The task is to find, among 16 crystals that contain germanium, one with a volume per atom of 15.365 Å³ ± 0.800 Å³. Candidates are calculated one after another with rVV10 in the unnamed code. Known values of the mean atomic mass for the candidates are as follows.

| candidate | mean atomic mass (u) |
|---|---|
| GeO (Cmce) | 44 |
| GeBi3SbTe7 (P3m1) | 143 |
| Ge2SnPbS4 (Pm) | 75 |
| GePbSe2 (Pmc2_1) | 109 |
| GeSnO2 (P4/nmm) | 56 |
| GeSe (Pnma) | 76 |
| Ga2GeSb2Te7 (P3m1) | 112 |
| ZnGe2H6 (P2_1/c) | 24 |
| Ge5Sn2PbTe2Se6 (Cm) | 96 |
| Al2Ge2Se5 (P-3m1) | 66 |
| GeSnS4 (P-3m1) | 53 |
| InGeBiTe4 (R3m) | 130 |
| GePbSe2 (R3m) | 109 |
| HgGe2Br6 (P-3m1) | 92 |
| MgSiGe2O5 (P3m1) | 31 |
| ScGeSnSbS5 (P3m1) | 58 |

In earlier results for crystals that contain germanium, those with a higher mean atomic mass mostly also had a larger volume per atom. This trend is used to decide which candidate to try next.

Candidate 1 is Al2Ge2Se5, giving 22.889 Å³. Because the last result exceeds the target, ZnGe2H6 is taken next for its lower mean atomic mass of 24 u. Its result is 13.705 Å³. Assuming a linear relation through the last two results, the target corresponds to a mean atomic mass of about 32 u. The remaining candidate closest to this is MgSiGe2O5, with a mean atomic mass of 31 u, and it yields 13.466 Å³. The rule of thumb fails for MgSiGe2O5, whose result moved away from the target. The mean atomic mass is not all that counts, and further candidates are tried. Because the last result falls short of the target, GeO is taken next for its higher mean atomic mass of 44 u. Its result is 15.610 Å³. The deviation is within the tolerance. The crystal sought has therefore been found after four runs.